A minimum direct gap of 3.9 eV, within 0.1 eV, is the target of this search among 10 crystals of space group Immm. For each candidate, the minimum direct gap is obtained from a separate r2SCAN calculation in VASP. Prior to these calculations, all structures were relaxed with PBE. For all candidates, the mean atomic mass is available in advance, as listed below.

```
candidate,mean atomic mass (u)
Al2BN3,18
HfGe3O8,44
La3Ti2N3O4,52
Sc2InN3,41
Al2InN3,35
LuBi2N3,106
Rb2PtS2,86
Zr3GeO8,40
Hf2TiO6,56
Sr2PdO3,55
```

In earlier results for crystals of space group Immm, the minimum direct gap is mostly smaller when the mean atomic mass is higher. The selection of candidates is based on this.

1. The calculation of Rb2PtS2 is carried out first and gives 2.0 eV.
2. The last result falls short of the target. A candidate with a lower mean atomic mass is therefore calculated: Sc2InN3 (41 u), which yields 2.1 eV.
3. This result is below the target, so a crystal with a lower mean atomic mass is taken next: Al2BN3, whose mean atomic mass is 18 u. It gives 3.9 eV.

With this result inside the tolerance, the crystal is identified as the one sought, after three runs.